At what shear strain between [100] and [001] does the mean nearest-neighbour distance of K2TaNbO6 (P4/mmm) reach 2.154 Å, within 0.001 Å? Calculations with PBEsol in VASP 6.6.1 are used to answer this. The available runs are limited to the settings 0, +1.2, +2.4 and +3.6 %.

The initial run is made at 0 % and gives 2.157 Å.

At the extreme setting used first, the value was too high. This leaves only the settings on one side to be tried. The run at +1.2 % gives 2.154 Å. That result lies within the tolerance, and the search is complete.